# Tuning the Debye temperature of Si (P6_3/mmc) through the share of Si replaced by C

Using r2SCAN in VASP 6.6.1, we search for the share of Si replaced by C at which the Debye temperature of Si (P6_3/mmc) equals 2321.37 K to within 80.00 K. In answering this, we are restricted to the settings at which a run can be made, namely 0, 25, 50, 75 and 100 %.

The search opens with a run at 75 %, which gives 1495.48 K. Since the result is too low and one point does not reveal the direction, we try 25 % next and obtain 798.22 K. That step moved away from the target, so the next run is at 100 %, on the other side, and it yields 2283.48 K. That falls within the tolerance, so no further runs are needed, and the search is complete after three runs.